The question here is which of 11 crystals of two elements has a maximum zone-centre phonon frequency without LO shift of 265 cm⁻¹, within 20 cm⁻¹. We calculate the maximum zone-centre phonon frequency without LO shift for one candidate at a time, using PBE in the unnamed plane-wave code.

For each candidate, the volume per atom from earlier calculations is listed here.

| candidate | volume per atom (Å³) |
|---|---|
| YAg2 (I4/mmm) | 21.7 |
| LuHg (CsCl type) | 24.4 |
| MgZn2 (cubic Laves) | 16.7 |
| PtSn (NiAs type) | 20.9 |
| V3Ir (Pm-3n) | 13.7 |
| SnO2 (P6_222) | 23.2 |
| AgMo (CsCl type) | 16.7 |
| Mn4P (Pm-3m) | 16.0 |
| ZnF2 (P4_2/mnm) | 12.2 |
| ZnIn (Pmma) | 21.8 |
| ZnS (zinc blende) | 20.2 |

In crystals of two elements, as earlier results show, the maximum zone-centre phonon frequency without LO shift mostly decreases as the volume per atom becomes larger. This served as our guide in the search.

The search begins with ZnF2. Its maximum zone-centre phonon frequency without LO shift is 480 cm⁻¹. The result is above the target. We therefore pick MgZn2, whose volume per atom is larger at 16.7 Å³, and obtain 264 cm⁻¹. This crystal therefore meets the requirement, which completes the search after two runs.